A target minimum direct gap among crystals that contain aluminium

Calculations with PBEsol0 in the unnamed plane-wave code are used to find which of 15 crystals that contain aluminium has a minimum direct gap of 1.7 eV. Candidates are taken one by one, and a deviation of up to 0.2 eV is accepted. The crystal structures were relaxed beforehand with PBEsol.

The table below gives the mean atomic mass of each candidate, known in advance.

| candidate | structure | mean atomic mass (u) |
|---|---|---|
| ScAlN2 | P4/mmm | 24.99 |
| AlIn4As3P2 | I-4m2 | 77.30 |
| ScAl2BiO6 | I-42m | 40.39 |
| AlCuS2 | I-42d | 38.66 |
| AlInO3 | P6_3/mmc | 37.96 |
| AlGa5N6 | R3 | 38.30 |
| YScAl2O6 | I-42m | 28.38 |
| Al4InN5 | R-3m | 29.28 |
| GaAlN2 | P4/mmm | 31.18 |
| YAlN2 | P4/mmm | 35.98 |
| BaAlBO3F2 | P-62c | 32.64 |
| ScAlO3 | R-3c | 23.99 |
| LaScAl2O6 | I-42m | 33.38 |
| InAlN2 | P4/mmm | 42.45 |
| InAlN2 | Cm | 42.45 |

For crystals that contain aluminium, earlier results show that the minimum direct gap is mostly smaller where the mean atomic mass is higher. This helps in choosing which candidate to try.

First comes GaAlN2, with a minimum direct gap of 4.3 eV. Since the value is too high, InAlN2 (P4/mmm) is chosen next for its higher mean atomic mass, 42.45 u. It gives 4.3 eV. The result is above the target. A crystal with a higher mean atomic mass is next, AlIn4As3P2 at 77.30 u, and it gives 1.8 eV. The result meets the target value 1.7 eV. This crystal is the one sought, found after three runs.